Search over strain along [111] under uniaxial stress for GePb (zinc blende). Goal: uniaxial stress = 1.136 GPa within 0.100 GPa. Runs: PBEsol, VASP. Runs are available only at -1.6, -0.8, +0.8 and +1.6 %.

Start at +0.8 %. Result: 0.572 GPa.

Because more stretching needs more tensile stress, a value that is too low calls for a step toward +1.6 %. Run at +1.6 %: 1.139 GPa. This is within the tolerance around the target of 1.136 GPa, so the search ends here after two runs.